**A worked example: setting the volume per atom of Ge2SnO6 (C2) through the share of O replaced by S**

Here the aim is to adjust the share of O replaced by S until the volume per atom of Ge2SnO6 (C2) comes within 0.50 Å³ of 18.13 Å³. Each run is a calculation with r2SCAN in GPAW 26.7.0. It should be kept in mind that runs are possible at 0, 33.3, 66.7, 83.3 and 100 % and at no other settings.

Our starting point is 83.3 %, which gives 23.52 Å³. This is too high. Since a single run does not tell us in which direction to go, we make a second run at 66.7 %, which gives 21.85 Å³.

If we draw a straight line through the last two runs, it meets the target at roughly 30 %. We therefore take the nearest available setting, 33.3 %, and obtain 17.80 Å³. The value agrees with the target of 18.13 Å³ within the tolerance, which concludes the search after three runs.